### Looking through crystals that contain zinc for a suitable effective electron mass

The question here is which of 13 crystals that contain zinc has an effective electron mass of 0.43 mₑ, within 0.03 mₑ. The effective electron mass is calculated one candidate at a time with PBEsol in GPAW. For the relaxation of the crystal structures, r2SCAN was used, a different method from the one behind these values. For each candidate, the minimum direct gap has been calculated before, and the values are given in the table below.

| candidate | structure | minimum direct gap (eV) |
|---|---|---|
| Mg2Zn3O5 | Imm2 | 1.4 |
| Zn2BeS3 | P3m1 | 2.7 |
| Mg3ZnSi2Sn2O12 | P1 | 2.4 |
| MgZnHgTe3 | Cm | 0.7 |
| ZnBe2Br6 | C222 | 3.4 |
| Zn6Se5S | Cm | 1.2 |
| ZnCdSeS | Pm | 0.8 |
| ZnPbSe2 | Pmn2_1 | 1.5 |
| ZnBe2F6 | C222 | 6.0 |
| Zn3Te2Se | C222 | 0.4 |
| ZnTeO4 | P2/c | 1.1 |
| Mg3Ti2ZnSi2O12 | P1 | 3.5 |
| ZnCu2SiSeS3 | Cm | 0.9 |

Previous results for crystals that contain zinc indicate that the effective electron mass is mostly larger where the minimum direct gap is larger. This relation guided the search.

The search starts with Zn6Se5S, which gives 0.10 mₑ.

The result lies below the target, so ZnPbSe2 is tried next, as its minimum direct gap is larger (1.5 eV). It gives 0.45 mₑ.

This result is close enough to the target of 0.43 mₑ, so the search ends with this crystal after two runs.